### Finding the biaxial strain in the (111) plane at which Rb2AgSbCl6 (Fm-3m) reaches the wanted strain normal to the plane

My goal was a strain normal to the plane of -1.34 % for Rb2AgSbCl6 (Fm-3m), within 0.30 %, by adjusting the biaxial strain in the (111) plane. I did the calculations in UPET at the PET-MAD-S 1.6 level. Any run I do has to be at one of -2.4, -1.2, +1.2 and +2.4 %, as no other settings are possible.

Starting at -2.4 %, I got a value of 3.06 %.

The last result was too high, and since a crystal that is stretched in a plane usually gets thinner across it, +1.2 % was the sensible next setting. That run gave -1.43 %.

That falls within the tolerance, so I did not need further runs. It took two runs in all.